**Finding the biaxial strain in the (001) plane that gives Ti4CN (I-4m2) a chosen mean nearest-neighbour distance**

We want to find the biaxial strain in the (001) plane at which Ti4CN (I-4m2) has a mean nearest-neighbour distance of 2.051 Å, give or take 0.001 Å. To do so, we run calculations with PET-MAD-S 1.6 in UPET 0.3.1. The calculations can only be carried out at a fixed set of settings, namely -1, -0.5, 0, +0.5 and +1 %.

The search opens at −0.5 %, with a result of 2.058 Å.

Since the result lies above the target and one run says nothing about the trend, a second run follows at 0 %. The result is 2.054 Å.

A straight line through the last two runs reaches the target at about +0.37 %. The nearest available setting is +0.5 %, which gives 2.051 Å.

This result is within the tolerance, which brings the search to an end.